### Finding the biaxial strain in the (001) plane that gives MnFeNi2 (I-4m2) a chosen maximum atomic spin moment

The aim here is to find the biaxial strain in the (001) plane at which the maximum atomic spin moment of MnFeNi2 (I-4m2) reaches 2.994 μB, to within 0.006 μB. This was done with calculations using PBEsol in FLEUR. It should be said that runs could only be carried out at 0, +1.2, +2.4 and +3.6 %, and no intermediate settings were considered.

I started at +2.4 %, which gives 3.039 μB. Since this is too high and a single run gives no direction, a second run followed at +3.6 %, giving 3.058 μB. A linear estimate from the last two runs puts the target at roughly −0.4 %, so the next run was at 0 %, the closest setting available. It gives 2.977 μB. A straight line through the last two runs reaches the target at about +0.8 %. The nearest available setting is +1.2 %, which gives 3.009 μB. The search found no setting within the tolerance. The results for 0 % and +1.2 %, which are neighbours, lie on either side of the target of 2.994 μB. Of these, +1.2 % is closer, with 3.009 μB. By linear interpolation, the target would be reached at about +0.6 %.